We want the biaxial strain in the (0001) plane that brings the mean nearest-neighbour distance of GaInSbN (P3m1) to 2.2221 Å, to within 0.0010 Å. Calculations with PBE in CP2K 2026.2 are used to find it. Runs are limited to 0, +1, +2 and +3 %, and no other setting can be chosen.

A first run at +1 % yields 2.2288 Å.

So far the result is too high, and stretching a crystal usually moves its atoms apart. The search therefore moves to 0 %, on the side that corrects this, and obtains 2.2224 Å.

That is close enough to 2.2221 Å to fall within the tolerance, and the search stops after two runs.